We want to find the pressure that brings the minimum direct gap of PbS (zinc blende) to 1.00 eV, give or take 0.01 eV, using PBEsol in the unnamed plane-wave code. Runs can be done at -2, -1, 0, 0.3, 0.7, 1.5, 3, 5 and 7.5 GPa, but not at any setting in between or beyond.

The first run, at 0 GPa, gives 1.15 eV.

Since the result is too high and the direction is not yet known, we make a second run at 0.7 GPa. The result is 1.12 eV.

A straight line through the last two runs reaches the target at about 3.50 GPa. The nearest available setting is 3 GPa, which gives 1.03 eV.

The direction was right, but the step fell short. Continuing to 5 GPa gives 0.96 eV.

The target of 1.00 eV sits between the results of two neighbouring settings, 3 GPa and 5 GPa, but neither result is close enough. 3 GPa is the nearer of the two, with 1.03 eV. Joining the two results with a straight line gives an estimate of about 3.86 GPa.

The table below lists every run described above, in the order in which they were made.

| pressure (GPa) | minimum direct gap (eV) |
|---|---|
| 0 | 1.15 |
| 0.7 | 1.12 |
| 3 | 1.03 |
| 5 | 0.96 |